### Selecting from crystals of space group Cmmm by minimum direct gap

This search goes through 10 crystals of space group Cmmm, calculating the minimum direct gap of each in turn with PBE in VASP 6.6.1, until one reaches 3.368 eV within 0.100 eV. From earlier calculations, each candidate has a known formation energy:

```
candidate,formation energy (eV/atom)
La2YTaO7,-3.3336
GeSn3O8,-1.6087
Sc3GaN4,-1.3915
BaZr2PbO6,-2.8811
Sc5InN6,-1.5149
NaLiTa2O6,-2.6451
Sr3ZrSn2O9,-2.5566
Ge3PbTe4,-0.1319
Ba3HfTi2O9,-3.1758
BaSr2Ti3O9,-3.1326
```

For crystals of space group Cmmm, a higher formation energy has mostly gone with a smaller minimum direct gap in earlier results. The choice is guided by that. For Sc3GaN4, the first candidate, the minimum direct gap is 0.525 eV. With the value too low, La2YTaO7 is tried next for its lower formation energy of −3.3336 eV/atom. Result: 3.391 eV. The search ends here, after two runs: this crystal meets the target, 3.368 eV.